We search 9 crystals of space group P2_1/m that contain oxygen for a minimum direct gap of 1.26 eV, within 0.10 eV, running LDA in GPAW on a single candidate at each step. The crystal structures come from a prior relaxation with PBEsol.

For all candidates, the mean atomic mass is available beforehand, as listed below.

| candidate | mean atomic mass (u) |
|---|---|
| MgSnO2 | 44 |
| KBrO3 | 33 |
| RbSO2F | 34 |
| TaVO5 | 45 |
| KIO3 | 43 |
| KClO3 | 25 |
| CuBiO2 | 76 |
| K2BiPCO7 | 37 |
| ZrHfO4 | 56 |

Among crystals of space group P2_1/m that contain oxygen, a higher mean atomic mass mostly goes with a smaller minimum direct gap, according to earlier results. The search uses this to choose among the candidates.

A calculation on TaVO5 opens the search and returns 1.57 eV. To bring the result down toward the target, we choose a higher mean atomic mass: ZrHfO4 with 56 u, giving 4.09 eV. Contrary to the rule of thumb, ZrHfO4 lands further from the target, which shows that the mean atomic mass is not the only factor. We continue. Since the value is too high, the next choice is CuBiO2, with a higher mean atomic mass of 76 u. The calculation returns 1.30 eV. The search therefore ends with this crystal as the one sought.